# Selection of crystals of space group Cm by Debye temperature

Among 10 crystals of space group Cm, one is sought whose Debye temperature lies within 20 K of 205 K. Candidates are calculated one after the other, using PET-MAD-S 1.6 in UPET.

Below is the volume per atom for every candidate. These values were calculated earlier.

| candidate | volume per atom (Å³) |
|---|---|
| ZrWN | 13.7 |
| Hg4Se3S | 28.9 |
| W2MoSi5Ge | 13.6 |
| Si4GeC5 | 10.7 |
| Ta4VCN4 | 10.5 |
| Al5Sb2As3 | 25.4 |
| Si5Ge4PbC2 | 18.7 |
| Ga7AsP6 | 20.6 |
| Ba3SrSi4N8 | 14.9 |
| Si9Ge | 20.4 |

For crystals of space group Cm, the Debye temperature mostly falls as the volume per atom rises. Earlier results show this. The choice of the next candidate follows it. The first run is for Ta4VCN4. Its Debye temperature is 614 K. Above the target. The search turns to Ga7AsP6, whose volume per atom is 20.6 Å³, a larger value. Its result is 402 K. This is too high. A crystal with a larger volume per atom is next: Al5Sb2As3, with 25.4 Å³. It gives 334 K. The result is above the target. The next candidate should have a larger volume per atom. Hg4Se3S, at 28.9 Å³, gives 145 K. This search ends with no crystal found. It used four runs. The wanted volume per atom is expected between 25.4 Å³ and 28.9 Å³, based on the results and the search rule. The candidates not yet computed all fall outside that range. The best result is 145 K, obtained for Hg4Se3S.